The task is to find the biaxial strain in the (0001) plane at which the Poisson's ratio of Si3Sn (P3m1) reaches 0.278, to within 0.002. Calculations with PBEsol in Quantum ESPRESSO 7.5 are used to answer it. Calculations can only be run at the following settings: -2.4, -1.6, -0.8 and 0 %.

At 0 % the result is 0.264.
The first result, taken at the end of the range, falls short of the target. That leaves settings on one side only, and -1.6 % is tried next, giving 0.290.
On a linear estimate the target lies at roughly -0.86 %, so the next run was at -0.8 %. It gives 0.277.
This meets the target of 0.278 within tolerance. The search is complete after three runs.